Calculations with HSE06@PBE, run in GPAW, are used to find the pressure that gives MgMoN2 (P6_3/mmc) a band gap of 1.493 eV within 0.008 eV. The crystal structures had been relaxed beforehand with a different method, PBEsol. Only the settings 0, 4, 8, 12 and 16 GPa are available for runs.

The initial run at 8 GPa gives a value of 1.419 eV. The value is too low, but a single run does not indicate the direction. A second run at 12 GPa gives 1.458 eV. From a straight line through the last two points, about 15.6 GPa is expected to meet the target. The nearest setting is 16 GPa, and it gives 1.495 eV. This is within the tolerance, and the search ends here.